### Screening crystals of the NiAs type for a target lattice parameter a

This search looks for a crystal with a lattice parameter a of 3.78 Å, within 0.02 Å, among 9 crystals of the NiAs type. The lattice parameter a is calculated with PBEsol in the unnamed plane-wave code, one candidate at a time.

For all candidates, the mean atomic mass is known in advance. It is listed in the following table.

\begin{tabular}{lr}
\hline
candidate & mean atomic mass (u) \\
\hline
SnAu & 157.8 \\
TlCl & 119.9 \\
CoSb & 90.3 \\
NiSb & 90.2 \\
TlF & 111.7 \\
NiAs & 66.8 \\
NiBi & 133.8 \\
BaO & 76.7 \\
BiRh & 155.9 \\
\hline
\end{tabular}

For crystals of the NiAs type, earlier results show a trend. Where the mean atomic mass is higher, the lattice parameter a is mostly larger. The choice of candidates follows this trend.

Candidate one is SnAu. It yields 4.33 Å.

Since the value is too high, the next crystal needs a lower mean atomic mass. NiSb has a mean atomic mass of 90.2 u. Its calculated value is 3.92 Å.

Fitting a straight line to the last two results gives a mean atomic mass of about 67.1 u. Of the candidates left, NiAs is closest, with 66.8 u. It yields 3.60 Å.

The linear estimate through the last two points is a mean atomic mass of about 80.0 u. No remaining candidate matches it exactly. BaO is nearest, at 76.7 u, and gives 3.77 Å.

This crystal meets the tolerance. The search among candidates is complete.